To locate the share of S replaced by P giving a mean nearest-neighbour distance of 3.012 Å (within 0.004 Å) for LaS (rock salt), a series of PBE calculations was run in SIESTA. The grid of settings comprised 0, 25, 50, 75 and 100 % only.

The first run, at 50 %, gave 2.987 Å.

A second run was needed to determine the direction, because the value was too low. At 75 % it gave 3.010 Å.

The value was within the tolerance, and the search was complete after two runs.